**Finding among crystals of space group P6_3/mmc a crystal with a target elastic constant C33**

Out of 11 crystals of space group P6_3/mmc, the aim was to find one with an elastic constant C33 of 264.70 GPa, allowing 10.00 GPa. Candidates were calculated one after another with PET-OMat-S in UPET 0.3.1.

From earlier calculations, the mean nearest-neighbour distance was available for all candidates, as shown here.

| candidate | mean nearest-neighbour distance (Å) |
|---|---|
| Nb2RuC | 2.3411 |
| CrNiGe | 2.4569 |
| MgSc2N | 2.4816 |
| Ta3C2 | 2.1757 |
| MgCuP | 2.4630 |
| Nb2BP | 2.3695 |
| TiAlAg | 2.6884 |
| Nb4GeC3 | 2.2885 |
| MnCoPb | 2.6438 |
| V2AlN | 2.1824 |
| Al3Rh | 2.5225 |

Among crystals of space group P6_3/mmc, earlier results showed that the elastic constant C33 was mostly lower where the mean nearest-neighbour distance was larger. The search followed this trend.

The search started with Ta3C2. Its elastic constant C33 was 413.33 GPa. Since the last result was too high, a candidate with a larger mean nearest-neighbour distance was taken. For Nb2RuC (2.3411 Å), 409.60 GPa was obtained. Being too high, the result led to the choice of Al3Rh, a crystal with a larger mean nearest-neighbour distance of 2.5225 Å, which yielded 262.67 GPa. This crystal fell within the tolerance, so the search was complete after three runs.